Identifying a crystal with the required maximum zone-centre phonon frequency without LO shift among crystals of four elements

Among 13 crystals of four elements, which one has a maximum zone-centre phonon frequency without LO shift of 700 cm⁻¹, to within 20 cm⁻¹? Candidates are calculated one after the other with PBEsol in the unnamed code.

The table below gives the known mean atomic mass of every candidate.

```
candidate   structure  mean atomic mass (u)
YSc2In2N5        C2/m                  47.8
TaVMoC2           R3m                  70.4
Na2TaNbO6      P4/mmm                  41.6
Zr2SiGeO8         I-4                  34.3
Cs2HgGeCl6       Amm2                  75.2
SrCuSeF        P4/nmm                  62.3
SrHf2PbO6        Imm2                  74.8
ZnCd3Se2S2       Cmm2                  78.1
Al2GaInN4        Pmm2                  36.8
Al2CuAsTe2      I-4m2                  74.6
TaVWC2            R3m                  88.0
Zr2TiSiO8        Cmm2                  32.2
Ga3SbAsP         Imm2                  72.8
```

Earlier results for crystals of four elements show that those with a higher mean atomic mass mostly have a lower maximum zone-centre phonon frequency without LO shift. This relation is used to guide the choice of candidates. SrHf2PbO6 is taken as the first candidate. The calculated maximum zone-centre phonon frequency without LO shift is 797 cm⁻¹. Being above the target, this result points to a crystal with a higher mean atomic mass. TaVWC2, whose mean atomic mass is 88.0 u, gives 689 cm⁻¹. The value agrees with the target of 700 cm⁻¹ within the tolerance, so this crystal is the one being looked for.